## A screen of crystals of two elements by elastic constant C11

The task is to find, among 10 crystals of two elements, one with an elastic constant C11 of 288.5 GPa, to within 10.0 GPa. Each candidate is calculated separately with HSE06 in the unnamed code. Earlier calculations give the volume per atom for every candidate, as listed below.

| candidate | structure | volume per atom (Å³) |
|---|---|---|
| ScN | zinc blende | 14.4 |
| Be2C | antifluorite | 6.7 |
| Ta3Ir | Pm-3n | 16.9 |
| Ti3N | P6_322 | 13.6 |
| TaV2 | cubic Laves | 14.8 |
| Ti3N2 | R-3m | 11.0 |
| TiRh7 | Fm-3m | 13.6 |
| CdPd | CsCl type | 17.2 |
| Al3Rh | P6_3/mmc | 15.1 |
| V2Al | I4/mmm | 13.9 |

To choose among the candidates, we use what earlier results for crystals of two elements show: a larger volume per atom mostly comes with a lower elastic constant C11.

1. First calculated is ScN, and the result is 186.1 GPa.
2. That is too low, so the next candidate has a smaller volume per atom: Ti3N, with 13.6 Å³. It gives 290.9 GPa.

This is close enough to 288.5 GPa, so this crystal is the answer to the search.